## Search among films with (11-20) faces for a target surface energy

Which of 13 films with (11-20) faces has a surface energy of 0.677 J/m², within 0.040 J/m²? Surface energy is calculated for one candidate at a time with MACE-MPA-0+D3(BJ) in MACE 0.3.16.

Table: mean nearest-neighbour distance per candidate, from earlier calculations.

| candidate | crystal structure | film | mean nearest-neighbour distance (Å) |
|---|---|---|---|
| Sc6TeO12(11-20) | R-3 | 9.2 Å | 1.980 |
| MgHgTeSe(11-20) | R3m | 9.0 Å | 2.648 |
| In3AsP2(11-20) | P3m1 | 8.3 Å | 2.544 |
| MgZnO2(11-20) | P3m1 | 4.9 Å | 1.926 |
| LiTaO3(11-20) | R3c | 5.2 Å | 1.882 |
| AlInO3(11-20) | R3c | 10.3 Å | 1.919 |
| AlAs(11-20) | wurtzite | 6.0 Å | 2.433 |
| CdSiN2(11-20) | R3m | 4.8 Å | 1.815 |
| GaInN2(11-20) | R3m | 8.5 Å | 1.964 |
| Zn3Cd2Se2S3(11-20) | R3m | 8.0 Å | 2.371 |
| Al2InP2N(11-20) | P3m1 | 5.6 Å | 2.156 |
| MgTe(11-20) | wurtzite | 11.4 Å | 2.748 |
| Al2SbP(11-20) | P3m1 | 10.2 Å | 2.413 |

For films with (11-20) faces, earlier results indicate that the surface energy is mostly lower where the mean nearest-neighbour distance is larger. Candidates are selected accordingly. Candidate 1: Sc6TeO12(11-20), result 1.553 J/m². Above target. A candidate with a larger mean nearest-neighbour distance is taken: In3AsP2(11-20), mean nearest-neighbour distance = 2.544 Å, giving 0.708 J/m². This crystal is the one that was looked for.